**Finding the strain along [010] under uniaxial stress that gives Cu2Ag10Sn3Sb (Pm) the wanted transverse strain**

At which strain along [010] under uniaxial stress does the transverse strain of Cu2Ag10Sn3Sb (Pm) reach 0.42 %, within 0.06 %? We answered this with calculations using PBE in SIESTA. Calculations are available only at -1.6, -0.8, +0.8 and +1.6 %, so the answer is limited to these settings.

A first calculation at +0.8 % yields −0.32 %.

The value so far is too low, and since a crystal that is stretched in one direction usually shrinks across it, the next run moved to −0.8 %, which gave 0.29 %.

The last step helped but did not go far enough, so −1.6 %, further along, came next and gave 0.61 %.

None of the available settings gives a result within the tolerance of the target. The target, 0.42 %, sits between the results at the adjacent settings −1.6 % and −0.8 %. The closer one is −0.8 %, at 0.29 %, and linear interpolation places the target at roughly −1.12 %.